Out of 9 films that contain lead, which one has an electron affinity of 3.581 eV (within 0.050 eV)? To find out, we calculated the electron affinity for the candidates one after the other, using rev-vdW-DF2 in Quantum ESPRESSO.

From earlier calculations we already know the band gap for every candidate. These values are shown here:

| candidate | film | band gap (eV) |
|---|---|---|
| ZnPbS2(110) | 8 Å, Zn at the surface | 0.44 |
| PbSe(110) | 13 Å, Pb at the surface | 0.84 |
| Pb2Cl3F(001) | 9 Å, F at the surface | 3.82 |
| SnPb2Se3(110) | 13 Å, Sn at the surface | 0.75 |
| PbSnS2(110) | 8 Å, Sn at the surface | 1.14 |
| GePbTe2(100) | 12 Å, Pb at the surface | 0.43 |
| PbS(110) | 8 Å, Pb at the surface | 1.26 |
| PbCl2(001) | 9 Å, Cl at the surface | 3.33 |
| GePbS2(110) | 8 Å, Ge at the surface | 0.79 |

Previous results for films that contain lead suggest that the band gap and the electron affinity tend to move in opposite directions: a larger band gap mostly means a smaller electron affinity. We let this guide our choice.

1. For PbSnS2(110), our first candidate, we get an electron affinity of 4.031 eV.
2. The result is too high. PbS(110), with a band gap of 1.26 eV, is a candidate with a larger band gap, and it gives 3.558 eV.

This crystal fits the target of 3.581 eV, and the search ends after two runs.